Finding a crystal with a given longitudinal speed of sound among crystals that contain cobalt

The question was which of 9 crystals that contain cobalt has a longitudinal speed of sound of 5.8 km/s, within 0.1 km/s. The longitudinal speed of sound was calculated with MACE-MPA-0 in MACE, for one candidate at a time. The table below gives the mean nearest-neighbour distance for each candidate, as obtained in earlier calculations.

```
candidate,mean nearest-neighbour distance (Å)
Ta2Al3Co (R-3m),2.589
Al8CoNiCu4Pt2 (Fmm2),2.538
Ta2Co7Mo4 (R3m),2.486
Al2InFe3Co6 (Immm),2.451
FeCo2Pt (Pmmm),2.505
Co4Ni8PdPt (P2/m),2.478
La2Ga8Co (P4/mmm),2.844
ZnFe2Co4Si (P4/mmm),2.440
ZrCo6Si3Ge3 (P-6m2),2.391
```

For crystals that contain cobalt, a larger mean nearest-neighbour distance has been found in earlier results to go mostly with a lower longitudinal speed of sound. The choice was guided by this. First, La2Ga8Co was calculated, with a result of 4.3 km/s. Too low a result was obtained, and the next candidate, Ta2Al3Co, was picked for its smaller mean nearest-neighbour distance of 2.589 Å. Its result is 5.8 km/s. The target of 5.8 km/s is met within the tolerance, so this crystal is the one that was sought.